Finding the biaxial strain in the (001) plane that gives K2PtBr6 (Fm-3m) a chosen density

Our question concerns K2PtBr6 (Fm-3m): which biaxial strain in the (001) plane yields a density of 5.02 g/cm³ within 0.01 g/cm³? We proceed by running LDA calculations in VASP 6.6.1. Calculations are available only at -1.5, 0, +1.5 and +3 %, so the answer has to be one of these settings.

The first run, at -1.5 %, gives 5.08 g/cm³.

At present the result is too high. We know that stretching a crystal usually lowers its density, and this points towards +1.5 %. That setting gives 4.96 g/cm³.

Drawing a straight line through the last two results, we expect the target near 0.0 %. We therefore run at 0 %, the closest available setting, and obtain 5.02 g/cm³.

This is within the tolerance, so the search ends here.